Aim: find the pressure at which K2SrH2Br2 (P4/mmm) has a band gap of 3.335 eV, within 0.020 eV. The runs use r2SCAN+D3(BJ) in VASP. Worth bearing in mind that runs are limited to 0, 2, 4 and 8 GPa.

Starting at 0 GPa, the result is 3.399 eV. As the opening run used the end-most setting and the result was too high, the search can only go one way from here. 4 GPa gave 3.208 eV.

Drawing a straight line through the last two points puts the target near 1.3 GPa. We run the nearest available setting, 2 GPa, and get 3.295 eV. Neither 0 GPa nor 2 GPa is close enough, although 3.335 eV lies between their results and no setting exists in between. The nearer of the two is 2 GPa, at 3.295 eV. A linear estimate gives roughly 1.2 GPa for the target.

All runs so far, in the order they were made:

\begin{tabular}{lr}
\hline
pressure (GPa) & band gap (eV) \\
\hline
0 & 3.399 \\
4 & 3.208 \\
2 & 3.295 \\
\hline
\end{tabular}